Calculations with PBEsol, run in GPAW, were set up to find the thickness of a hydrogen-capped film with (001) faces at which the electron affinity of Ge (diamond) reached 3.88 eV, give or take 0.03 eV. Only a fixed set of settings was available for the simulations: 4.3, 10, 15.6 and 21.3 Å.

The first run, at 10 Å, gave 3.62 eV. Too low, and with only one point the direction was unknown. A second run at 21.3 Å gave 3.90 eV. This matched 3.88 eV closely enough, and the search was complete.